The question is at what strain along [001] under uniaxial stress the density of PbSe (rock salt) equals 8.053 g/cm³, give or take 0.020 g/cm³. Each run is a PBEsol calculation in VASP. The available settings are 0, +1.5, +3 and +4.5 %, and no others.

The first run, at 0 %, gives 8.362 g/cm³. We are too high at the moment. Since stretching a crystal usually lowers its density, +1.5 % is the sensible next step. It comes out at 8.258 g/cm³.

Going by a straight line through the last two results, the target should be near +4.5 %. At +4.5 %, the nearest setting, we get 8.058 g/cm³. That is within the tolerance, so the search stops here.